For BaSrHfTiO6 (Pmmm), the biaxial strain in the (100) plane is sought at which the mean nearest-neighbour distance comes to 2.128 Å within 0.002 Å. The runs use PBEsol in the unnamed plane-wave code. Calculations are available only at the following settings: -2, -1, 0, +1 and +2 %.

The search begins at +2 %, with a result of 2.174 Å.
It is known that stretching a crystal usually moves its atoms apart. As the value is too high, the search moves to 0 % and obtains 2.153 Å.
Drawing a straight line through the last two results puts the target near -2.4 %. At -2 %, the nearest setting, the value is 2.127 Å.
The target of 2.128 Å is thus met within the tolerance, and the search stops here.

The table lists each of these runs in sequence.

| strain (%) | mean nearest-neighbour distance (Å) |
|---|---|
| 2 | 2.174 |
| 0 | 2.153 |
| -2 | 2.127 |